The task is to determine the thickness of a film with (0001) faces that brings the minimum direct gap of K3Sb (P6_3/mmc) to 0.529 eV ± 0.005 eV, by calculations with PBEsol in VASP. Runs can be performed at 5.3, 10.7, 16 and 21.4 Å and at no other settings.

The search begins at 16 Å, which gives 0.553 eV.

This is too high, and one run does not show which direction to take. A second run at 5.3 Å gives 0.626 eV.

That step moved away from the target, so the search turns to 21.4 Å, on the opposite side. The result is 0.529 eV.

This is within the tolerance, and the search ends.